At which strain along [001] under uniaxial stress does Be4CdTe5 (I-4m2) have a volume per atom of 24.501 Å³? A deviation of up to 0.010 Å³ is accepted. The search uses HSE06 calculations run in the unnamed code. Only the settings -1.6, -0.8, 0, +0.8 and +1.6 % are available for runs.

The first setting is 0 %. It yields 24.600 Å³. The last result was too high. It follows from physics that stretching a crystal usually gives it more volume. The search accordingly proceeds to -1.6 %. The run gives 24.458 Å³. A straight line through the last two runs reaches the target at about -1.12 %. The nearest available setting is -0.8 %. It gives 24.528 Å³. The search ends without a match. The target, 24.501 Å³, falls between the results for -1.6 % and -0.8 %. These two settings are adjacent. Neither lies within the tolerance. The best result is 24.528 Å³, obtained with -0.8 %. Interpolating linearly gives about -1.11 %.